## Locating a target volume per atom for B2AsN (P-4m2) by varying the pressure

To find the pressure that brings the volume per atom of B2AsN (P-4m2) to 9.30 Å³ within 0.02 Å³, a series of PET-OMat-S calculations was run in UPET. Calculations are, however, available only at 0, 3, 6 and 9 GPa, so the answer must be drawn from these settings alone.

A first calculation at 0 GPa produces 9.74 Å³. 6 GPa is the setting taken next. The reasoning is straightforward: the value is at present too high, and pressure lowers the volume per atom. At 6 GPa the calculation gives 9.45 Å³. A linear estimate from the last two points places the target near 9.1 GPa, so the next run is at 9 GPa, the closest setting available. It gives 9.31 Å³. This falls within the tolerance, and the search concludes after three runs.